## Tuning the volume per atom of Na3Sb (P6_3/mmc) through the biaxial strain in the (0001) plane

To find the biaxial strain in the (0001) plane at which Na3Sb (P6_3/mmc) attains a volume per atom of 29.13 Å³, within 0.08 Å³, we performed a series of PET-OMAD-S calculations with UPET. Since runs are possible only at -0.8, 0, +0.8 and +1.6 %, the answer is restricted to these values.

An initial calculation at +1.6 % yields 29.75 Å³.

It is known that stretching a crystal usually gives it more volume. As the current result was too high, this pointed to +0.8 % as the next setting, and the run there gave 29.32 Å³.

Because the value moved towards the target but fell short, we went on to 0 %, where the calculation yields 28.91 Å³.

The search ended without a suitable setting. The results for the neighbouring settings 0 % and +0.8 % bracket the target of 29.13 Å³, but neither lies within the tolerance. The closer of the two is +0.8 %, at 29.32 Å³, and linear interpolation between them places the target at about +0.43 %.